**Gap between filled and empty levels of ScAlGa2N4 (P-42m) as a function of share of N replaced by C**

The aim is to find the share of N replaced by C for which ScAlGa2N4 (P-42m) has a gap between filled and empty levels of 2.55 eV, to within 0.10 eV. Calculations with PBEsol, carried out in VASP, serve this purpose. For this purpose, computations are limited to the values 0, 6.25, 12.5 and 25 %.

The starting point is 12.5 %, which gives 0.54 eV. As the value is too low and the direction of change is not yet known, a second run at 25 % is performed, with a result of 0.29 eV.

Since the last change led away from the target, a setting on the other side, 6.25 %, is tried next. It gives 0.86 eV. The direction of the last step was correct, but its size was insufficient, so a run at 0 %, beyond the previous setting, follows. It gives 2.52 eV. With this result the target of 2.55 eV is met within the tolerance, and the search is complete.